# Which of the crystals of space group P-43m that contain selenium has the wanted lattice parameter a

Candidates: 10 crystals of space group P-43m that contain selenium. Wanted: a lattice parameter a of 6.0904 Å, tolerance 0.0300 Å. The lattice parameter a is computed candidate by candidate with LDA in CP2K 2026.2. Each candidate's mean atomic mass is known in advance:

| candidate | mean atomic mass (u) |
|---|---|
| Zn4Se3S | 66 |
| Zn4Te3Se | 90 |
| Cd4Se3S | 90 |
| Hg4Te3Se | 158 |
| Cd4SeS3 | 78 |
| Mg3CdSe4 | 63 |
| Cd3HgSe4 | 107 |
| Rb4TiSe4 | 78 |
| Zn4SeS3 | 55 |
| CdHg3Se4 | 129 |

For crystals of space group P-43m that contain selenium, earlier results link mean atomic mass and lattice parameter a. A higher mean atomic mass mostly means a larger lattice parameter a. The next candidate is chosen on that basis. First: Cd4Se3S. Result: 5.9790 Å. That is too low. Next comes a crystal with a higher mean atomic mass: Cd3HgSe4, at 107 u. It gives 6.0505 Å. The result is below the target. CdHg3Se4 has a higher mean atomic mass (129 u) and is tried next. It gives 6.0725 Å. This is the crystal that was looked for. The search ends here.